A search among crystals of space group Pc for a given minimum direct gap

The goal is a minimum direct gap of 0.663 eV, within 0.100 eV, among 8 crystals of space group Pc. The candidates are calculated one by one with PBEsol in CP2K. Below is the formation energy of every candidate as obtained in earlier calculations.

| candidate | formation energy (eV/atom) |
|---|---|
| HfWN2O2 | -1.981 |
| ZrHfSe4 | -1.240 |
| ZrSnS4 | -0.890 |
| HfSnS4 | -0.895 |
| ZrHfO4 | -3.621 |
| HfTiSe4 | -1.043 |
| HfGeO4 | -2.680 |
| Li2ZnSnS4 | -0.905 |

Among crystals of space group Pc, a higher formation energy has mostly gone together with a smaller minimum direct gap in earlier results. We use this to choose the next candidate. For ZrHfO4, the first candidate, the calculation yields 4.178 eV. The target lies below this value. The next crystal should have a higher formation energy, and ZrHfSe4, at -1.240 eV/atom, is chosen. Its result is 0.694 eV. Since the result agrees with the target value, 0.663 eV, within the tolerance, this is the crystal we wanted.